**Screening crystals that contain zinc by band gap**

Among 9 crystals that contain zinc, one with a band gap of 0.374 eV, within 0.070 eV, was sought. Candidates were calculated one after another with PW91 in GPAW. The crystal structures had been relaxed with LDA before these calculations. Each candidate's mean atomic mass was available in advance and is tabulated here.

```
candidate,mean atomic mass (u)
ZnCdHgSe3 (Imm2),102.55
ZnCdTe2 (R3m),108.25
Zn2GeSe2S2 (Fmm2),60.78
MgZnSe2 (R3m),61.91
Zn2Cd2TeSe3 (R3m),90.01
Sc2ZnSiO6 (I4/m),27.94
MgZn4CdO6 (R3),41.19
MgZnO2 (Cmmm),30.42
Zn2GeSe4 (I-42m),74.18
```

For crystals that contain zinc, earlier results indicated that the band gap was mostly smaller when the mean atomic mass was higher. Candidates were picked on that basis. The first candidate was Sc2ZnSiO6, with a calculated band gap of 2.056 eV. Too high. A higher mean atomic mass was sought, and Zn2Cd2TeSe3, at 90.01 u, gave 0.000 eV. A straight line through the last two results put the target at a mean atomic mass of about 78.72 u. Of the remaining candidates, Zn2GeSe4 came nearest (74.18 u) and gave 1.455 eV. The search ended without a match. Based on the results so far and the rule that guided the search, the wanted crystal was expected to have a mean atomic mass between 74.18 u and 90.01 u, but no untried candidate fell in that range. The closest result was that of Zn2Cd2TeSe3, at 0.000 eV.